### SiO2 (I-42d): biaxial strain in the (001) plane needed for a given in-plane stress

At which biaxial strain in the (001) plane does the in-plane stress of SiO2 (I-42d) reach 0.60 GPa, within 0.10 GPa? PET-OMAD-S calculations in UPET 0.3.1 answer this. The answer is limited to the computed settings, which are -3, -1.5, +1.5 and +3 %.

At -3 %, the starting point, the result is -1.17 GPa. The value so far is too low. Since more stretching needs more tensile stress, the next run uses +1.5 %, which gives 0.59 GPa. This value is close enough to 0.60 GPa, so no further runs are needed. Total: two runs.